**Searching crystals that contain scandium for a target band gap**

Which of 12 crystals that contain scandium reaches a band gap of 3.7 eV within 0.2 eV? I address this with HSE06 calculations in VASP 6.6.1, one candidate after another. The structures used here had been relaxed beforehand with PBE+D3(BJ), a different method. The mean atomic mass is already known for every candidate and is listed below.

| candidate | mean atomic mass (u) |
|---|---|
| Sc2Zn2S5 (P-3m1) | 42 |
| Sc2BiSbTe2Se4 (Cm) | 99 |
| ScBi2SbTe6 (Cm) | 135 |
| ScB5N6 (P-62m) | 15 |
| YScO3 (P3m1) | 36 |
| ScVAs2Cl2 (Pm) | 53 |
| ScAuCl4 (C2/m) | 64 |
| ScSbTeSe2 (P2/m) | 90 |
| Sc2InBiTe6 (Pm) | 118 |
| Sc2Bi2Te3S3 (Cm) | 99 |
| YScCl6 (R3) | 43 |
| LuScCl6 (R3) | 54 |

Earlier results for crystals that contain scandium show that those with a higher mean atomic mass mostly have a smaller band gap. I use this trend to guide the choice of the next candidate.

Sc2InBiTe6 is calculated first and gives 0.3 eV. With the result below the target, I move to ScVAs2Cl2, whose mean atomic mass of 53 u is lower. The calculation gives 1.1 eV. Too low. A crystal with a lower mean atomic mass comes next, namely ScB5N6 at 15 u, which gives 3.8 eV. I therefore take this crystal as the one I was looking for, since its result meets the target within the tolerance. In total I made three runs.